Calculations with PBE in CP2K were used to find at which biaxial strain in the (0001) plane the band gap of GaInO3 (R-3) came to 1.82 eV, within 0.03 eV. The crystal structures had been relaxed with PBEsol before these calculations. Runs were possible only at -2.4, -1.2, 0, +1.2 and +2.4 %.

The first calculation was done at 0 % and gave 1.70 eV. The result lay below the target, and a second point was needed to find the direction. At +2.4 % the value was 1.37 eV. A linear estimate from the last two runs put the target at about -0.9 %, so the next run was at -1.2 %, the closest setting available. It gave 1.81 eV. That value was close enough to 1.82 eV, and the search stopped there, having taken three runs.

All runs described above are listed below in the order in which they were carried out.

```
strain (%)	band gap (eV)
0	1.70
2.4	1.37
-1.2	1.81
```